Tuning the mean nearest-neighbour distance of Sc2O3 (R-3c) through the share of Sc replaced by Al

We want the share of Sc replaced by Al at which Sc2O3 (R-3c) has a mean nearest-neighbour distance of 2.0810 Å, give or take 0.0100 Å. To find it we run PBE calculations with CP2K 2026.2. What we have to work with is a fixed set of settings, namely 0, 25, 50, 75 and 100 %.

First we try 50 %. That gives 1.9281 Å. That is too low, and from a single run we can't tell which way to move, so the second run goes at 25 %. It gives 1.9897 Å. We're heading in the right direction, just not far enough yet. Going on to 0 % gives 2.0758 Å. That is within the tolerance of the target, so the search stops here.